A prescribed volume per atom for ZnGeO3 (R3c) and the biaxial strain in the (0001) plane required to reach it

For ZnGeO3 (R3c), the biaxial strain in the (0001) plane is sought at which the volume per atom amounts to 9.35 Å³, with a tolerance of 0.02 Å³. Calculations with PBEsol in VASP 6.6.1 serve to find it. The settings open to calculation are restricted to -2, -1, 0, +1 and +2 %.

The first run, at −1 %, gives 9.46 Å³. Because the current result is too high and stretching a crystal usually gives it more volume, the search proceeds to −2 %. The value found there is 9.35 Å³. The tolerance is thereby met, and no further runs are needed.